# Selecting among crystals that contain aluminium by cohesive energy

Which of the 11 crystals that contain aluminium has a cohesive energy of 3.33 eV/atom? A result within 0.07 eV/atom is accepted, and the cohesive energy is obtained for each candidate separately from RPA@HF calculations in VASP. Before the values were computed, the structures were relaxed with r2SCAN. The mean atomic mass of each candidate is already known and is listed below.

```
candidate,mean atomic mass (u)
AlSbO3 (R3m),39.35
Al3InAs4 (Pmm2),61.93
AlAgO2 (P3m1),41.71
GaAlN2 (P3m1),31.18
AlP (wurtzite),28.98
Al6AsN5 (P31m),25.57
AlCuO2 (R-3m),30.63
AlPSe2S2 (C2),46.67
AlAs (zinc blende),50.95
AlP (zinc blende),28.98
AlInAsP (P3m1),61.92
```

Among crystals that contain aluminium, a higher mean atomic mass has mostly been found to go with a lower cohesive energy. The choice of candidates is guided accordingly. AlP (wurtzite) is calculated first. The result is 3.96 eV/atom. As the result is too high, AlSbO3 is taken next, its mean atomic mass of 39.35 u being higher. The calculation gives 4.70 eV/atom. The rule of thumb is not followed by AlSbO3, whose result lies further from the target. Factors other than the mean atomic mass must therefore play a part, and the search is continued. A value above the target calls for a crystal with a higher mean atomic mass. The choice falls on Al3InAs4 (61.93 u), which yields 3.33 eV/atom. This crystal meets the target within the tolerance, and no further candidates are examined after three runs.